At which thickness of a film with (11-20) faces does the density of states near the Fermi level of NbN (NiAs type) come to 0.396 states/eV per atom, within 0.020 states/eV per atom? We answer this with calculations using PBEsol in VASP. The setup permits runs at 4.4, 5.9, 7.4 and 8.9 Å. No intermediate or further settings enter the calculation.

Starting at 7.4 Å, we find 0.520 states/eV per atom. We are above the target and do not yet know the direction, so we probe 8.9 Å. The result is 0.406 states/eV per atom. The result meets the target of 0.396 states/eV per atom within the tolerance, so the search stops here.